Using MACE with MACE-MPA-0, candidates among 12 bromine-doped crystals are calculated one by one until one has a substitution energy of -0.889 eV, within 0.060 eV. Known distance to the site's neighbours values for the candidates, from earlier calculations:

\begin{tabular}{lrrr}
\hline
candidate & crystal structure & defect & mean distance to neighbours (Å) \\
\hline
ZnS & R3m & Br-doped, −1\% biaxial strain in the (111) plane, cell of 32 atoms & 2.6240 \\
LiCl & wurtzite & Br-doped, cell of 36 atoms & 2.5384 \\
MoS2 & – & Br-doped, sheet, cell of 36 atoms & 2.6539 \\
PdS & P4\_2/m & Br-doped, cell of 32 atoms & 2.5219 \\
BaSeS & Cc & Br-doped, cell of 24 atoms & 3.1731 \\
CdCu2GeS4 & Pmn2\_1 & Br-doped, cell of 32 atoms & 2.7593 \\
Mg3SeS2 & C2/m & Br-doped, +2\% biaxial strain in the (11-20) plane, cell of 24 atoms & 2.8020 \\
Cd3Hg3Se4S2 & P3m1 & Br-doped, cell of 36 atoms & 3.0203 \\
AlN & wurtzite & Br-doped, cell of 72 atoms & 2.3810 \\
TiZnCl2O2 & – & Br-doped, sheet, cell of 24 atoms & 2.6164 \\
SnS2 & – & Br-doped, sheet, cell of 36 atoms & 2.9316 \\
OsSe2 & Pa-3 & Br-doped, cell of 24 atoms & 2.5967 \\
\hline
\end{tabular}

Earlier results for bromine-doped crystals show that those with a larger distance to the site's neighbours mostly have a lower substitution energy. This guides the choice. The first calculation, for Br-doped LiCl, gives 0.507 eV. The result is above target. Next comes Br-doped CdCu2GeS4, whose distance to the site's neighbours is larger at 2.7593 Å, and it gives 0.398 eV. To bring the value down, Br-doped Cd3Hg3Se4S2 is chosen (distance to the site's neighbours 3.0203 Å, larger). Result: -0.327 eV. Since the value is too high, a crystal with a larger distance to the site's neighbours is chosen next. This is Br-doped BaSeS, with 3.1731 Å, and it gives -0.927 eV. Close enough to -0.889 eV, so this crystal is the answer. Stopped after four runs.